We search for the thickness of a film with (11-20) faces at which the work function of TiMoN2 (P-6m2) reaches 4.040 eV within 0.002 eV, computing each run with PBE in Quantum ESPRESSO. We restrict the calculations to the settings 4.3, 5.7, 7.2 and 8.6 Å, since the setup admits no others.

We start at 5.7 Å and obtain 3.994 eV.

This is too low, and one run does not show which way to go, so we make a second run at 7.2 Å. It gives 4.040 eV.

This is close enough to the target of 4.040 eV, and the protocol ends after two runs.